# Target minimum direct gap for GaCuO2 (P6_3/mmc): search over the biaxial strain in the (0001) plane

At which biaxial strain in the (0001) plane does the minimum direct gap of GaCuO2 (P6_3/mmc) reach 1.534 eV, within 0.010 eV? We answer this with PBEsol calculations in SIESTA. Calculations can be done at -1.5, 0, +1.5 and +3 % only.

First run: 0 %, giving 1.606 eV. The result exceeds the target. With one point the direction is unknown, so we try -1.5 %, which gives 1.668 eV.

From a straight line through the last two points, the target lies at about +1.7 %. The run at +1.5 % gives 1.529 eV. The target is met within the tolerance, and the search is complete.